The goal is the biaxial strain in the (001) plane that brings the density of CdS (zinc blende) to 4.907 g/cm³, with a tolerance of 0.010 g/cm³. The runs use Stillinger-Weber in LAMMPS 22 Jul 2025. Our setup supports runs at -3.6, -2.4, -1.2 and 0 % only.

At 0 %, the first calculation yields 4.830 g/cm³. The value so far is too low. Since stretching a crystal usually lowers its density, the search moves to -2.4 %, which gives 4.988 g/cm³. A straight line through the two latest results meets the target near -1.2 %, so the next run uses -1.2 % and returns 4.908 g/cm³. That is within the tolerance, which ends the search after three runs.